### Looking through films with (100) faces that contain arsenic for the right electron affinity

The task is to pick out, from 8 films with (100) faces that contain arsenic, one with an electron affinity of 4.4 eV within 0.1 eV. The candidates are calculated singly with LDA in SIESTA. The crystal structures were relaxed beforehand with PBE. The table below collects the band gap of each candidate, taken from earlier calculations.

```
candidate,crystal structure,film,band gap (eV)
Al3Ga2Sb4As(100),Imm2,8.7 Å,0.61
AlIn2SbAs2(100),Imm2,4.4 Å,1.32
Al2GaAs3(100),Imm2,4.1 Å,1.85
Al2Ga3As5(100),Imm2,4.1 Å,1.77
YZnAsO(100),P4/nmm,4.0 Å,1.21
GaAlAs2(100),Pmn2_1,8.1 Å,1.56
Al2Ga3Sb2As3(100),I-4m2,4.2 Å,1.05
Al5AsP4(100),I-4,8.8 Å,0.54
```

We lean on earlier results for films with (100) faces that contain arsenic, in which a larger band gap mostly goes together with a smaller electron affinity.

We began with GaAlAs2(100), whose electron affinity comes out at 3.9 eV. Since we fell short, the next candidate is Al2Ga3Sb2As3(100), whose band gap is smaller at 1.05 eV. It comes out at 4.1 eV. Too low. Going to a smaller band gap, we tried Al3Ga2Sb4As(100) (0.61 eV) and got 4.2 eV. The result is below the target, so the next pick has a smaller band gap. That is Al5AsP4(100), with 0.54 eV, and it gives 4.7 eV. After four runs, we have not found the crystal we were looking for. The results and the search rule point to a band gap between 0.54 eV and 0.61 eV, aiming at 4.4 eV, yet no candidate left to try has a value there. Of everything computed, Al3Ga2Sb4As(100) came closest with 4.2 eV.